Target: in-plane stress of ZnWO4 (P2/c) at −2.44 GPa ± 0.50 GPa. Variable: biaxial strain in the (100) plane. Method PET-OMat-S+D3(BJ), program UPET 0.3.1. Runs are available only at -2, -1, +1 and +2 %.

Start at +1 %. Result: 2.36 GPa.

Value so far is too high. Since more stretching needs more tensile stress, the next setting is −1 %, which gives −2.37 GPa. The result is close enough to −2.44 GPa. Search ends.